**Density of HfAu2 (I4/mmm) as a function of pressure**

PBEsol calculations in VASP locate the pressure that gives HfAu2 (I4/mmm) a density of 18.0 g/cm³, within 0.1 g/cm³. The available runs cover 0, 3, 6 and 9 GPa and no settings in between.

Starting at 6 GPa, the result is 18.3 g/cm³. The current result is too high, and pressure raises the density. The search therefore tries 0 GPa next and obtains 17.7 g/cm³. A straight line through the last two runs reaches the target at about 3.0 GPa. The nearest available setting is 3 GPa, which gives 18.0 g/cm³. The result lies within the tolerance, which ends the search after three runs.